The task is to find, among 10 crystals that contain iridium, a crystal whose maximum instantaneous d-shell moment lies within 0.02 μB of 1.57 μB. Candidates are calculated one after the other with PBEsol+DMFT in w2dynamics 1.1.5 on the bands of Quantum ESPRESSO 7.5. Structural relaxation had been done earlier, with r2SCAN. The calculations assume a paramagnet at 600 K.

For each candidate, the maximum lasting d-shell moment is already known from earlier calculations and is given below.

```
candidate           max. lasting moment of a d shell (μB)
TiAlIrRu (F-43m)                                    0.006
Ga4NiIr3 (Im-3m)                                    0.103
MnGa4Ir3 (Im-3m)                                    1.663
HfAlIrRu (F-43m)                                    0.000
Ti2Co3PtIr2 (C2/m)                                  0.433
TiCu4Ir (F-43m)                                     0.189
Ni4Ir5 (I4/mmm)                                     0.183
CoIr2Sn3 (Cmmm)                                     0.315
Rh2Ir (Immm)                                        0.093
IrRu (C2/m)                                         0.111
```

In earlier results for crystals that contain iridium, a larger maximum instantaneous d-shell moment is mostly found together with a larger maximum lasting d-shell moment. This helps in picking the next candidate.

The first candidate is TiAlIrRu, and its maximum instantaneous d-shell moment comes out as 1.50 μB.

With the value too low, a candidate with a larger maximum lasting d-shell moment follows. Ga4NiIr3, whose maximum lasting d-shell moment is 0.103 μB, gives 0.97 μB.

The rule of thumb does not hold for Ga4NiIr3, whose result moved away from the target. Other factors besides the maximum lasting d-shell moment play a part, and the search goes on. With the value too low, a candidate with a larger maximum lasting d-shell moment follows. Ti2Co3PtIr2, whose maximum lasting d-shell moment is 0.433 μB, gives 1.59 μB.

This matches the target of 1.57 μB, so the search stops with this crystal.